This search looks for the biaxial strain in the (001) plane at which Ga2AsP (P-4m2) has a mean nearest-neighbour distance of 2.3921 Å, within 0.0010 Å. Each run uses SevenNet-0 in SevenNet. Runs are available only at -3, -2, -1 and 0 %.

The search starts at 0 %. The result is 2.4158 Å. So far the result is too high. Because stretching a crystal usually moves its atoms apart, the search moved to -2 %. That run gave 2.3994 Å.

A linear estimate from the last two runs puts the target near -2.9 %. The closest setting is -3 %, which gives 2.3915 Å. This is within the tolerance of the target, so the search stops.

The runs are summarized in the table below. They appear in the order in which they were carried out.

| strain (%) | mean nearest-neighbour distance (Å) |
|---|---|
| 0 | 2.4158 |
| -2 | 2.3994 |
| -3 | 2.3915 |